**Target mean nearest-neighbour distance for GeSn3O8 (Immm): search over biaxial strain in the (100) plane**

At which biaxial strain in the (100) plane does the mean nearest-neighbour distance of GeSn3O8 (Immm) reach 1.969 Å, within 0.001 Å? Calculations with rigid-ion Morse in LAMMPS answer this. Calculations can be run at 0, +0.5, +1 and +1.5 % and at no other settings.

The search starts at +0.5 % with a result of 1.965 Å. It is known that stretching a crystal usually moves its atoms apart. As the value so far is too low, +1.5 % is chosen next and yields 1.974 Å.

Drawing a straight line through the last two runs puts the target at about +0.94 %. The run at +1 %, nearest to it, gives 1.969 Å. This meets the target 1.969 Å within the tolerance. The search ends here, after three runs.